Question: at which pressure does the elastic constant C11 of Na (bcc) reach 15.79 GPa, within 1.00 GPa? Calculations with PBEsol in Quantum ESPRESSO 7.5 answer it. The set of possible settings is fixed. It consists of 0, 2, 4, 6 and 8 GPa.

First run: 8 GPa, giving 35.37 GPa. The first run used a setting at one end of the range. Its result was too high. Only settings on one side remain. The next run uses 4 GPa and gives 22.79 GPa.

A straight line through the last two runs reaches the target at about 1.8 GPa. The nearest available setting is 2 GPa. It gives 16.12 GPa. The target was 15.79 GPa. This result is within the tolerance, so the search ends.